**Finding the biaxial strain in the (0001) plane that gives BN (R3m) its target density**

At which biaxial strain in the (0001) plane does the density of BN (R3m) hit 2.404 g/cm³, within 0.007 g/cm³? We find out by running LDA calculations in SIESTA. Keep in mind that the calculations can only be done at -1, 0, +1 and +2 %.

The first run, at 0 %, gives 2.448 g/cm³.

So far the result is too high. We know that stretching a crystal usually lowers its density, so that points to +1 % as the next setting. It gives 2.400 g/cm³.

Close enough to the target of 2.404 g/cm³, so we are done after two runs.

An interpolation between the runs gives about +0.92 % as the setting for exactly 2.404 g/cm³.